This brief records a search for the pressure that brings the mean nearest-neighbour distance of Si5C3 (Pm) to 1.813 Å, to within 0.002 Å, using PBEsol as implemented in Quantum ESPRESSO. Calculations are available only at the following settings: 0, 3, 6 and 12 GPa.

A first calculation is made at 0 GPa, with the result 1.845 Å. At this stage the result is too high. It is known that pressure usually brings the atoms closer together. The search therefore moves to 6 GPa, where the value is 1.828 Å. From the last two runs, a linear estimate puts the target at approximately 11.3 GPa. The nearest setting that can be used is 12 GPa, which gives 1.813 Å. The value is sufficiently close to the target of 1.813 Å, and the search is complete after three runs.